Crystals of three elements: screening by effective electron mass

Calculations with LDA in CP2K 2026.2 are made, one candidate after another, to find which of 14 crystals of three elements reaches an effective electron mass of 0.27 mₑ within 0.02 mₑ. These calculations start from structures that had been relaxed with r2SCAN.

For each of the candidates, the minimum direct gap is already known from previous calculations and is shown below.

| candidate | minimum direct gap (eV) |
|---|---|
| Sc5Al3N8 (R-3m) | 1.4 |
| Ga2In3P5 (C2) | 0.7 |
| AlIn3N4 (Pm) | 0.4 |
| Al4CO4 (Cmc2_1) | 4.0 |
| Mg3Al2N4 (C2/c) | 2.9 |
| Mg5Se2S3 (Cm) | 2.5 |
| ScIn5N6 (P31m) | 0.7 |
| K2ZrO3 (Pnma) | 3.6 |
| CsKCl2 (Cmcm) | 4.2 |
| ScInO3 (R-3) | 3.3 |
| Mg2P2O7 (C2/m) | 5.7 |
| Sc5GaN6 (P-6m2) | 1.5 |
| Sc5AlN6 (R32) | 1.6 |
| Mg5SeS4 (Imm2) | 2.6 |

Within crystals of three elements, earlier calculations show that a larger effective electron mass mostly accompanies a larger minimum direct gap. Candidates are chosen with this in mind. The first calculation concerns AlIn3N4, and the result is 0.07 mₑ. The value lies below the target. The search therefore turns to Mg5Se2S3, whose minimum direct gap of 2.5 eV is larger, and obtains 0.21 mₑ. A straight line through the last two results places the target at a minimum direct gap of about 3.4 eV. Of the remaining candidates, ScInO3 comes nearest (3.3 eV), and it gives 0.43 mₑ. The last two results, joined by a straight line, suggest a minimum direct gap of about 2.7 eV. Among the candidates not yet calculated, Mg5SeS4 (2.6 eV) is closest. It gives 0.22 mₑ. On a linear estimate from the two most recent results, the target corresponds to a minimum direct gap near 2.8 eV. The closest remaining candidate is Mg3Al2N4, at 2.9 eV. Its result is 0.28 mₑ. With 0.28 mₑ, Mg3Al2N4 reaches the target after five runs.